# The biaxial strain in its plane at which GeS (single layer) reaches the ionisation energy I was after

Using PBE in GPAW 26.7.0, I looked for the biaxial strain in its plane at which the ionisation energy of GeS (single layer) equals 4.87 eV to within 0.03 eV. Only the following settings could be computed: -3, -1.5, 0, +1.5 and +3 %.

My first run, at 0 %, gives 5.05 eV.

Since the value is too high and one run cannot show the direction, I added a run at −1.5 %. It gives 4.87 eV.

That is close enough to the target of 4.87 eV, so the search ends after two runs.